The aim is to find the biaxial strain in the (0001) plane that brings the in-plane stress of CdZnS2 (P3m1) to -2.60 GPa, within 0.30 GPa. Each run is a PBE calculation in GPAW 26.7.0. For reference, the available settings are -2.4, -1.2, +1.2 and +2.4 %, and no others.

A first run is made at +2.4 %. The result is 2.38 GPa.

It is known that more stretching needs more tensile stress. With the current value too high, the next setting to try is -1.2 %, which yields -1.32 GPa.

The last two points define a straight line that meets the target at about -2.4 %. At -2.4 %, the closest available setting, the value is -2.72 GPa.

That is close enough to the target of -2.60 GPa, and the search stops here.